# Searching crystals of four elements for a target maximum zone-centre phonon frequency without LO shift

Here, 15 crystals of four elements are candidates. One of them should have a maximum zone-centre phonon frequency without LO shift of 610 cm⁻¹, within 20 cm⁻¹. The candidates are calculated one by one with SevenNet-0, using SevenNet 0.13.0. The candidates are listed below, with their known mean atomic mass.

| candidate | structure | mean atomic mass (u) |
|---|---|---|
| Zn2InAgS4 | I-42m | 60.2 |
| Mg2SiSnN4 | I-4 | 31.4 |
| Sr3ZrHf2O9 | P-3m1 | 57.0 |
| YAlGa2O6 | Cm | 35.1 |
| TiTaW2Mo4 | R-3m | 122.5 |
| HfTiW2Si4 | Pm | 88.3 |
| TaNbAl2Se8 | C2/m | 80.0 |
| MnFeCo5Pt | Pmmm | 75.1 |
| TaNbV2O10 | P4 | 38.3 |
| CaYbMg4Bi4 | C2/m | 114.6 |
| HfRuPb2O6 | I4mm | 79.0 |
| Zr4Hf2C3N3 | C2/m | 66.7 |
| PdPt7Si7Ge | Pm | 108.8 |
| Mn6GaCdC2 | P4/mmm | 53.6 |
| CaSn2PbO6 | P4/mmm | 58.1 |

The choice is guided by earlier results for crystals of four elements. In these, a higher mean atomic mass mostly went with a lower maximum zone-centre phonon frequency without LO shift.

1. The first choice is TaNbV2O10, with a result of 943 cm⁻¹.
2. The result is too high. A higher mean atomic mass is therefore sought. MnFeCo5Pt is chosen (75.1 u), and it gives 214 cm⁻¹.
3. The last two results are joined by a straight line. It meets the target near a mean atomic mass of 55.1 u. So Mn6GaCdC2 is taken, at 53.6 u, and gives 606 cm⁻¹.

The crystal sought has therefore been found.